**Finding the biaxial strain in the (001) plane at which Ta3VO10 (Amm2) reaches a target in-plane stress**

At which biaxial strain in the (001) plane does the in-plane stress of Ta3VO10 (Amm2) reach −2.2 GPa, within 0.3 GPa? This question is answered by calculations with PET-OMAD-S in UPET. Runs are available at -1.6, -0.8, +0.8 and +1.6 % and at no other settings.

We begin at +0.8 % and obtain 1.4 GPa.

It is known that more stretching needs more tensile stress. With the present value too high, the search therefore continues with −0.8 %, and the result is −1.4 GPa.

A straight line through the last two runs reaches the target at about −1.26 %. The nearest available setting is −1.6 %, which gives −2.8 GPa.

Although the target of −2.2 GPa lies between the results for −1.6 % and −0.8 %, which are adjacent among the available settings, neither is close enough. Setting −1.6 % comes closest, with −2.8 GPa. Interpolating linearly, the target would be reached at about −1.26 %.